The target is a mean nearest-neighbour distance of 1.95 Å, within 0.04 Å, among 11 crystals of three elements. Each candidate's mean nearest-neighbour distance is calculated in turn with PBEsol in VASP. The mean atomic mass of each candidate is already known and is listed below.

```
candidate          mean atomic mass (u)
CuAg5Sb2 (Pm)                     105.8
Nb3CoS6 (P6_322)                   53.0
BaCaBi (I4/mmm)                   128.8
Co3PtRh (R3m)                      95.0
FeCoGe2 (P2_1)                     65.0
La2Hf2O7 (Cmc2_1)                  67.9
MgZn7O8 (Pm)                       38.1
Sc3SbO6 (R3)                       35.3
BeHgS2 (P6_3mc)                    68.4
MgZrN2 (Ima2)                      35.9
CuAg2O3 (C2/c)                     54.5
```

In earlier results for crystals of three elements, the mean nearest-neighbour distance was mostly larger where the mean atomic mass was higher. I took this as the guide for the search.

CuAg5Sb2 comes first. The calculation gives 2.85 Å. Since the value is too high, the next choice is MgZn7O8, whose mean atomic mass is lower at 38.1 u. The result is 1.97 Å. That meets the target of 1.95 Å, and the search stops after two runs.